For MgZnCd4Te6 (Cm), runs with PET-MAD-S 1.6+D3(BJ) in UPET search for the biaxial strain in the (001) plane that brings the volume per atom to 33.23 Å³, within 0.02 Å³. Sampling is restricted to -0.5, 0, +0.5 and +1 %, with nothing in between.

The search begins at 0 %, with a result of 33.09 Å³. It is known that stretching a crystal usually gives it more volume. With the current value too low, that points to +0.5 %, and the run there gives 33.24 Å³. This falls within the tolerance, so the search for 33.23 Å³ ends with two runs.